### Finding the biaxial strain in its plane that gives Pb2SeS (single layer) the wanted film height

We look for the biaxial strain in its plane that brings the film height of Pb2SeS (single layer) to 2.79 Å, with a tolerance of 0.01 Å. The calculations use LDA as implemented in Quantum ESPRESSO 7.5. Runs are only possible at the following settings: -1.6, -0.8, +0.8 and +1.6 %.

The search begins at +1.6 %, with a result of 2.74 Å.

With the first run already at an end of the range and its value too low, there was just one direction left to go. Moving that way to +0.8 % gave 2.75 Å.

A linear estimate from the last two results puts the target near -2.40 %. We therefore run at -1.6 %, the closest available setting, and obtain 2.83 Å.

A linear estimate through the two most recent results points to about -0.40 %. At -0.8 %, the nearest setting available, we get 2.79 Å.

That does it. The run at -0.8 % gives 2.79 Å, which meets the target after four runs.

Here are all of the runs from this part, in the order in which they were made.

| strain (%) | height (Å) |
|---|---|
| 1.6 | 2.74 |
| 0.8 | 2.75 |
| -1.6 | 2.83 |
| -0.8 | 2.79 |